**Finding the strain along [001] under uniaxial stress that gives Ta2O5 (Cmmm) a chosen volume per atom**

For Ta2O5 (Cmmm), we look for the strain along [001] under uniaxial stress at which the volume per atom comes to 13.71 Å³, within 0.02 Å³. Each run is a calculation with PET-OMat-S+D3(BJ) in UPET. Calculations are available only at the following settings: -2.4, -1.6, -0.8 and 0 %.

The first run, at 0 %, gives 14.00 Å³. The value so far is too high. Since stretching a crystal usually gives it more volume, the next setting should lie on the side this indicates, so we try −1.6 %. It gives 13.80 Å³. If we draw a straight line through the last two results, it meets the target near −2.32 %. We run at −2.4 %, the closest setting available, and obtain 13.70 Å³. The search therefore ends after three runs, since the result is within the tolerance.